The question is which of 16 crystals that contain zinc has a band gap of 0.41 eV, within 0.10 eV. We calculate the band gap with PBEsol in SIESTA, one candidate at a time. We start from the mean nearest-neighbour distance of each candidate, which earlier calculations provide:

| candidate | structure | mean nearest-neighbour distance (Å) |
|---|---|---|
| ZnAg3 | Cu3Au type | 2.829 |
| ZnSiN2 | P3m1 | 1.784 |
| LaZn2 | Imma | 2.750 |
| Y3Zn2Au | P4/mmm | 3.029 |
| ZnCu2PbSe4 | I-42m | 2.462 |
| ZnBeO2 | Pmn2_1 | 1.722 |
| MgZnGeO4 | Imma | 1.887 |
| ZnIn2GeO6 | I4/m | 1.960 |
| Zn2CdO3 | P6_3mc | 2.000 |
| Zn2CdHgS4 | P-42m | 2.396 |
| Zn4WO7 | F-43m | 1.916 |
| ZnNi3O4 | Pm-3m | 2.077 |
| ZnPbTeS | R3m | 2.634 |
| LiZnSb | P4/nmm | 2.781 |
| ZnHg2Te3 | C2 | 2.719 |
| ZnGeN2 | P3m1 | 1.886 |

Within crystals that contain zinc, earlier results link a larger mean nearest-neighbour distance to a smaller band gap in most cases. This relation shapes the choice of candidates.

We started with ZnHg2Te3, which gives 0.30 eV. Too low. We therefore moved to a smaller mean nearest-neighbour distance and took ZnPbTeS, with 2.634 Å. It yields 0.47 eV. This crystal is the one we were looking for, so the search stops here.